Calculations with rVV10 in VASP are used to find the pressure at which the lattice parameter b of Ga2B2AsN3 (Pmm2) comes to 6.3654 Å, within 0.0300 Å. Only the settings 0, 1, 2, 3 and 4 GPa are available for runs.

A first run is made at 0 GPa. It gives 6.9970 Å. It is known that pressure usually shortens the lattice parameters. As the value obtained so far is too high, the search moves to 2 GPa, and the result there is 6.6246 Å.

Following a straight line through the last two runs, the target lies near 3.4 GPa. The next run uses 3 GPa, the nearest setting, and gives 6.4943 Å. The last two results, joined by a straight line, reach the target at about 4.0 GPa. A run at 4 GPa, the nearest setting, gives 6.3818 Å. The result lies within the tolerance, and the search stops here.